Calculations with PBEsol, run in the unnamed code, are used to find the share of Si replaced by Ge that brings the mean nearest-neighbour distance of Si (diamond) to 2.429 Å, allowing 0.005 Å either way. Only certain settings are open to the calculations here, namely 0, 25, 62.5, 87.5 and 100 %.

At 25 %, the starting point, the result is 2.367 Å. The value falls short of the target. With only one point, the direction is not yet clear, so we try 0 % next, which yields 2.353 Å. Since the result moved the wrong way, 87.5 %, on the opposite side, comes next, with 2.428 Å. That lies within the tolerance, and no further runs are needed.